Using MACE-MPA-0 in MACE 0.3.16, we look for a crystal with a mean nearest-neighbour distance of 2.1021 Å, within 0.0300 Å, among 13 crystals of space group I4/mcm. The candidates are calculated one by one.

For every candidate, the mean atomic mass is known in advance. Here are the values:

\begin{tabular}{lr}
\hline
candidate & mean atomic mass (u) \\
\hline
TlS & 118.22 \\
CsInS2 & 77.96 \\
PbSe2 & 121.71 \\
PdPbF4 & 64.94 \\
LaLuO3 & 72.38 \\
LuBiO3 & 86.39 \\
RbInS2 & 66.10 \\
GaTlTe2 & 132.33 \\
KInS2 & 54.51 \\
MgGeO3 & 28.99 \\
MgHfO3 & 50.16 \\
InP & 72.90 \\
MgSb2 & 89.27 \\
\hline
\end{tabular}

For crystals of space group I4/mcm, a higher mean atomic mass mostly goes with a larger mean nearest-neighbour distance, according to earlier results. This helps us decide which candidate to try. First we calculate LaLuO3 and obtain 2.2229 Å. The result is above the target. We therefore pick a crystal with a lower mean atomic mass, PdPbF4 (64.94 u), and get 2.1181 Å. This lies within the tolerance of the target, so we have found our crystal.